Searching films that contain antimony for a given ionisation energy

We want to find, among 15 films that contain antimony, a crystal with an ionisation energy of 5.111 eV, allowing 0.090 eV either way. The ionisation energy is calculated one candidate after another with PBEsol in VASP. We start from structures that had already been relaxed with PBE. The table below lists, for each candidate, the band gap obtained in earlier calculations.

<table>
<tr><th>candidate</th><th>crystal structure</th><th>film</th><th>band gap (eV)</th></tr>
<tr><td>PbSb2O6(11-20)</td><td>P-31m</td><td>10.8 Å</td><td>2.24</td></tr>
<tr><td>Ge2BiSbTe5(010)</td><td>Cm</td><td>12.3 Å</td><td>0.67</td></tr>
<tr><td>AlGa2SbAs2(100)</td><td>I-4m2</td><td>4.2 Å</td><td>1.01</td></tr>
<tr><td>AlGa3Sb2As2(11-20)</td><td>P3m1</td><td>10.5 Å</td><td>0.84</td></tr>
<tr><td>In2SbAs(110)</td><td>–</td><td>9 Å, As at the surface</td><td>0.56</td></tr>
<tr><td>BaSb2O6(11-20)</td><td>P-31m</td><td>10.8 Å</td><td>2.12</td></tr>
<tr><td>GaInSbAs(11-20)</td><td>P3m1</td><td>6.6 Å</td><td>0.72</td></tr>
<tr><td>GaAlSb2(11-20)</td><td>R3m</td><td>13.2 Å</td><td>0.62</td></tr>
<tr><td>In2BSb2P(11-20)</td><td>P3m1</td><td>8.4 Å</td><td>0.29</td></tr>
<tr><td>In3SbP2(100)</td><td>I-4m2</td><td>6.6 Å</td><td>0.19</td></tr>
<tr><td>Al5SbAs3P(010)</td><td>Imm2</td><td>8.2 Å</td><td>0.72</td></tr>
<tr><td>BSb(110)</td><td>–</td><td>8 Å, Sb at the surface</td><td>0.18</td></tr>
<tr><td>In4SbAsP2(010)</td><td>Cm</td><td>10.9 Å</td><td>0.68</td></tr>
<tr><td>Al2Ga2SbAs3(11-20)</td><td>R3m</td><td>10.4 Å</td><td>0.60</td></tr>
<tr><td>Al2SbAs(11-20)</td><td>R3m</td><td>12.7 Å</td><td>0.69</td></tr>
</table>

For films that contain antimony, earlier results indicate that band gap and ionisation energy mostly rise together: those with a larger band gap tend to have a higher ionisation energy. We let this steer the search.

We start with BaSb2O6(11-20), for which the calculation gives 7.009 eV. This is too high, so we turn to a crystal with a smaller band gap: GaInSbAs(11-20), whose band gap is 0.72 eV. It gives 5.074 eV. This is the crystal we were looking for, and it took two runs to find it.